Goal: find the strain along [110] under uniaxial stress that gives LiPb (CsCl type) a Fermi velocity of 13.66 ×10⁵ m/s, to within 0.02 ×10⁵ m/s. Each run is a PBEsol calculation in GPAW 26.7.0. The search is limited to -3.6, -2.4, -1.2 and 0 %. Runs at other settings are not possible.

At 0 %, the first run gives 13.99 ×10⁵ m/s. After a first run at the end of the range that came out too high, only one direction is left. -1.2 % gives 13.90 ×10⁵ m/s.

The linear estimate is about -4.4 %. We use -3.6 %, the nearest setting, and obtain 13.67 ×10⁵ m/s. That is close enough to 13.66 ×10⁵ m/s. The search stops after three runs.